Using PET-OMAD-S in UPET 0.3.1, I went through 11 crystals that contain boron one at a time to find one with a Debye temperature of 1303.0 K, allowing 40.0 K. I started from the mean nearest-neighbour distance values that earlier calculations had produced for the candidates:

```
candidate     structure  mean nearest-neighbour distance (Å)
GaB3P4            P-43m                                 2.04
YRh3B             Pm-3m                                 2.24
YMg2B6             R-3m                                 2.06
Al3InBAs5           R3m                                 2.37
BN          zinc blende                                 1.56
Ga2BP3            I-4m2                                 2.19
Cd3Sn3B2C2        P-6m2                                 2.30
GaBN2             P-4m2                                 1.70
AlBO3              R-3c                                 1.49
Cd3Pb3B2C2        P-6m2                                 2.38
AlB2N3           Cmc2_1                                 1.63
```

For crystals that contain boron, a larger mean nearest-neighbour distance had mostly gone with a lower Debye temperature in earlier results. I chose candidates with that in mind. The first candidate was GaB3P4, and its Debye temperature came out as 725.6 K. The result was below the target, so the next candidate needed a smaller mean nearest-neighbour distance. I chose AlB2N3 (1.63 Å), which gave 1295.0 K. With this crystal inside the tolerance, the search was complete after two runs.